The question is at which biaxial strain in its plane the minimum direct gap of BiSBr (single layer) reaches 1.95 eV, within 0.01 eV. Calculations with PBE in CP2K 2026.2 are used to answer it. Only the settings -1.5, -0.75, 0, +0.75 and +1.5 % were available for the calculations.

A first calculation was made at 0 %. It gave 1.89 eV.

The value falls short of the target, and one run alone does not indicate the direction. A second run at -1.5 % gave 1.95 eV.

The target is thus met within the tolerance, and the search concludes.